Goal: a minimum direct gap of 4.05 eV for BAs (zinc blende), within 0.02 eV, by adjusting the biaxial strain in the (001) plane. Calculations: HSE06, PySCF 2.15.1. The crystal structures were relaxed with PBEsol before these calculations. Runs are possible at 0, +0.75, +1.5 and +2.25 % and at no other settings.

The first run, at 0 %, gives 4.18 eV. The next run uses +0.75 % and gives 4.04 eV. I chose it because the first run, made at the extreme setting, gave a result that was too high, so only settings on one side were left. That is close enough to 4.05 eV, so I ended the search here. An interpolation between the runs puts exactly 4.05 eV at about +0.696 %.